Which of these 9 crystals that contain carbon has a transverse speed of sound of 4.0 km/s, within 0.1 km/s? We find out by calculating transverse speed of sound for one candidate after another with MACE-MPA-0 in MACE.

The table below collects the volume per atom of the candidates, as found in earlier calculations.

| candidate | structure | volume per atom (Å³) |
|---|---|---|
| Ta5NbC2N | P1 | 13.866 |
| Ta3Nb3C5N | Pm | 12.049 |
| NbVCN | Pm | 10.276 |
| HfSi4Ge2C3 | I-4m2 | 15.117 |
| TaNbC2 | Pmm2 | 11.735 |
| HfNbC2 | P4/mmm | 11.978 |
| ThFe2SiC | Cmcm | 14.116 |
| YRe2GeC | Cmcm | 16.211 |
| Si3GeC2S2O2 | P1 | 16.628 |

Looking at earlier results for crystals that contain carbon, we see that a larger volume per atom usually comes with a lower transverse speed of sound. That tells us where to look.

Our first calculation is for TaNbC2, and it gives 2.9 km/s.

This is too low. A crystal with a smaller volume per atom is next. This is NbVCN, with a volume per atom of 10.276 Å³. It gives 4.0 km/s.

That's within the tolerance of the target, so we have found our crystal.